The task was to find which of 12 crystals of space group R3m had a minimum optical phonon frequency of 128 cm⁻¹, within 2 cm⁻¹. The minimum optical phonon frequency was calculated with r2SCAN in the unnamed code for one candidate at a time.

We started from the mean nearest-neighbour distance of the candidates, which earlier calculations had already provided, as given below.

| candidate | mean nearest-neighbour distance (Å) |
|---|---|
| CuGeAsTe | 2.438 |
| Ga5SbAs3P | 2.443 |
| GaAlSb2 | 2.662 |
| Cd5Se2S3 | 2.566 |
| TaVC2 | 1.986 |
| In4SbP3 | 2.587 |
| GaIn3As4 | 2.570 |
| InBAs2 | 2.231 |
| Zn5Cd2Se7 | 2.477 |
| AlGa4As5 | 2.454 |
| Al5SbAs3P | 2.452 |
| In5SbAs3P | 2.637 |

The choice of the next candidate followed earlier results for crystals of space group R3m, in which a larger mean nearest-neighbour distance was mostly accompanied by a lower minimum optical phonon frequency.

1. CuGeAsTe was taken first, and its minimum optical phonon frequency came out at 49 cm⁻¹.
2. The value fell short of the target, so the search turned to a crystal with a smaller mean nearest-neighbour distance, TaVC2 at 1.986 Å. The result was 129 cm⁻¹.

This was the crystal in question, found after two runs.